Goal: the strain along [001] under uniaxial stress at which NbCrN2 (P4/mmm) has a density of 7.12 g/cm³, within 0.01 g/cm³. Calculations with MACE-MPA-0 in MACE 0.3.16. The settings are limited to -0.8, 0, +0.8 and +1.6 %.

Run 1, at 0 %, gives 7.16 g/cm³. Because stretching a crystal usually lowers its density and the current value is too high, +1.6 % is tried next. It gives 7.09 g/cm³. By a linear estimate the target lies at about +0.91 %. Next run at +0.8 %, the nearest setting: 7.12 g/cm³. That meets the target of 7.12 g/cm³ within tolerance after three runs. Search complete.